We have 9 crystals that contain boron. We want one with a density of 5.29 g/cm³, give or take 0.10 g/cm³. Each candidate is calculated separately with rVV10 in Quantum ESPRESSO. One thing is known in advance: the mean atomic mass. This table gives it for each candidate.

```
candidate	structure	mean atomic mass (u)
Al2B2AsN3	P-6m2	24.07
BP	zinc blende	20.89
Al2B2SbN3	P-6m2	29.92
BN	P-6m2	12.41
BP	P6_3/mmc	20.89
InHgB2C2	P-3m1	60.18
AlB3As2N2	Pmm2	29.66
BSbN2	P-6m2	40.15
BP	P-6m2	20.89
```

Here is a rule of thumb for crystals that contain boron. When the mean atomic mass is higher, the density is mostly higher, too. Earlier results support this, and we use it to choose.

We start with AlB3As2N2. The result is 3.50 g/cm³. We fell short. So we pick BSbN2, which has a higher mean atomic mass of 40.15 u. The result is 5.30 g/cm³. This meets 5.29 g/cm³ within the tolerance. So the search has found its crystal.